# Tuning the strain normal to the plane of ZnS (P6_3mc) by adjusting the biaxial strain in the (11-20) plane

At what biaxial strain in the (11-20) plane does the strain normal to the plane of ZnS (P6_3mc) reach 2.072 %, to within 0.200 %? Calculations with HSE06 in VASP answer the question. The choice is limited, as the calculations can be carried out only at -2.4, -1.2, +1.2 and +2.4 %.

A first calculation at +2.4 % comes out at -1.671 %. So far the value is too low. Since a crystal that is stretched in a plane usually gets thinner across it, the next setting to try is +1.2 %, which gives -0.858 %. If the last two results are joined by a straight line, the target lies at about -3.1 %. The nearest setting available, -2.4 %, gives 2.118 %. That lies within the tolerance, and no further runs are needed.